Which strain along [11-20] under uniaxial stress brings Hf3Cu4Ge2 (P-62m) to the set volume per atom

The question is at which strain along [11-20] under uniaxial stress the volume per atom of Hf3Cu4Ge2 (P-62m) comes to 15.99 Å³, within 0.01 Å³. It is settled by PBE calculations run in CP2K. Runs are possible only at 0, +1.2, +2.4 and +3.6 %.

A first calculation at 0 % yields 15.77 Å³.

Next run: +1.2 %, chosen because the value is too low and stretching a crystal usually gives it more volume. It gives 15.85 Å³.

Drawing a straight line through the last two results puts the target near +3.3 %. Next run at +3.6 %, the nearest available, gives 15.99 Å³.

Close enough to 15.99 Å³, and the search stops here.